The density of Cd2Ag4GeSnS8 (Pm) as a function of pressure

For Cd2Ag4GeSnS8 (Pm), which pressure brings the density to 5.198 g/cm³, give or take 0.020 g/cm³? We find out by running PET-MAD-S 1.6 in UPET. Only the settings 0, 1.5, 3 and 4.5 GPa can actually be computed here.

Our first calculation is at 1.5 GPa, and it gives 4.957 g/cm³. The current value is too low. From physics, pressure raises the density, so the search moves on to 3 GPa. The result is 5.082 g/cm³. A straight line through the last two runs reaches the target at about 4.4 GPa. The nearest available setting is 4.5 GPa, and it gives 5.200 g/cm³. This is within the tolerance, and no further runs are needed.